At which strain along [001] under uniaxial stress does the minimum direct gap of CaF2 (fluorite) come to 7.284 eV, within 0.010 eV? We answer this with PBEsol calculations in Quantum ESPRESSO. Calculations are only available at the following settings: 0, +1, +2 and +3 %.

At +2 %, the first run gives 7.367 eV. The value is too high. With a single run we cannot yet tell the direction, so the next run is at +3 %, which gives 7.290 eV. That is within the tolerance, so the search stops here.